## Finding the shear strain between [0001] and [11-20] that gives SiGe3 (P3m1) a chosen mean nearest-neighbour distance

The mean nearest-neighbour distance of SiGe3 (P3m1) is to be brought to 2.420 Å, within 0.001 Å, by a suitable choice of shear strain between [0001] and [11-20]. The calculations use PBEsol in GPAW. For this question the available settings are 0, +2.25, +4.5 and +6.75 %. No other values can be computed.

At 0 %, the first run yields 2.423 Å. The first run used a setting at one end of the available range, and its result was too high. Only settings on one side of it remain, so the next run uses +2.25 %, which gives 2.420 Å. This is close enough to the target to fall within the tolerance, and the search finishes with two runs.